The aim is to find the strain along [100] under uniaxial stress at which IrO2 (rutile) attains a maximum zone-centre phonon frequency without LO shift of 767.5 cm⁻¹ (tolerance 0.5 cm⁻¹). Calculations with PET-OMAD-S in UPET are used to answer this. Calculations are available only at the following settings: -2, -1, 0, +1 and +2 %.

The run at 0 % returns 771.8 cm⁻¹.

A second run is needed to find the direction, the first value being too high. It is made at −1 % and gives 772.5 cm⁻¹.

The change moved away from the target. The next run is therefore made on the opposite side, at +2 %, and yields 764.9 cm⁻¹.

On a linear estimate from the last two runs, about +1.0 % is required. The run at +1 %, closest to this, gives 767.8 cm⁻¹.

The target is thereby reached within the tolerance, which ends the search after a total of four runs.